### Lattice parameter a of ZrSnTe4 (single layer) as a function of share of Te replaced by S

Runs with r2SCAN in the unnamed code are used to find the share of Te replaced by S at which ZrSnTe4 (single layer) reaches a lattice parameter a of 3.7999 Å. A deviation of up to 0.0200 Å is accepted. Calculations can be done for 0, 25, 50, 75 and 100 % and for no other setting.

The search begins with a run at 25 %, which gives 3.9108 Å.

This is too high. One run does not show which way to go. A second run at 50 % gives 3.7931 Å. The tolerance is met, so the search ends. It took two runs in total.